**Finding the strain along [0001] under uniaxial stress that gives Ni3W2Si (P6_3/mmc) a target density**

To find the strain along [0001] under uniaxial stress that brings the density of Ni3W2Si (P6_3/mmc) to 13.38 g/cm³ (within 0.01 g/cm³), I ran a series of r2SCAN+rVV10 calculations in the unnamed code. For this I'm restricted to runs at -1.5, -1, -0.5 and 0 %.

At -1.5 % the first calculation gives 13.41 g/cm³.

So far the value is too high. We know that stretching a crystal usually lowers its density, so the next setting I tried was -1 %. It gave 13.38 g/cm³. That meets the target within the tolerance, after two runs.